Target: a band gap of 1.3 eV within 0.1 eV, among 11 crystals of three elements. Each candidate is calculated in turn with SCAN in GPAW. Crystal structures relaxed with PBEsol before these calculations.

Mean atomic mass, already known, for each candidate:

| candidate | mean atomic mass (u) |
|---|---|
| MgZnO2 (R-3m) | 30.42 |
| LiNbO3 (R3c) | 29.57 |
| Cd4SeS3 (P-43m) | 78.10 |
| ScInN2 (R-3m) | 46.95 |
| Sc3InN (Pm-3m) | 52.74 |
| BaMnO3 (P6_3mc) | 48.05 |
| TaNbC2 (P-6m2) | 74.47 |
| SnSbCl (P3m1) | 91.97 |
| Mg3ZnO4 (Pm-3m) | 25.29 |
| ScTaRu2 (Heusler) | 107.01 |
| Ga3In5Te8 (C2) | 112.75 |

The search is guided by earlier results for crystals of three elements: where the mean atomic mass is higher, the band gap is mostly smaller.

Candidate 1 is Mg3ZnO4, with a band gap of 3.0 eV. The value is above the target, so the next candidate has a higher mean atomic mass. This is Sc3InN (52.74 u), which gives 0.0 eV. A straight line through the last two results puts the target at a mean atomic mass of about 40.84 u. Nearest among those left is ScInN2 (46.95 u), giving 2.3 eV. By a straight line through the last two results, the target lies near a mean atomic mass of 49.47 u. BaMnO3, at 48.05 u, comes nearest and gives 1.2 eV. Close enough to 1.3 eV, so this is the crystal sought.